**Tuning the volume per atom of B6P (R-3m) by biaxial strain in the (10-10) plane**

At which biaxial strain in the (10-10) plane does the volume per atom of B6P (R-3m) reach 8.61 Å³, within 0.03 Å³? This is determined by calculations with PBEsol in Quantum ESPRESSO. Only the settings -2, -1, 0, +1 and +2 % are available for calculation.

The search begins at 0 %, which gives 8.67 Å³. Because stretching a crystal usually gives it more volume, and the value obtained so far is too high, the search was moved to −1 %. This run gave 8.53 Å³. Neither −1 % nor 0 % gives a result within the tolerance, although the target of 8.61 Å³ lies between their results and no setting exists between the two. Closest result: 8.67 Å³, for 0 %. The target would be reached at about −0.4 % on a straight line between the two results.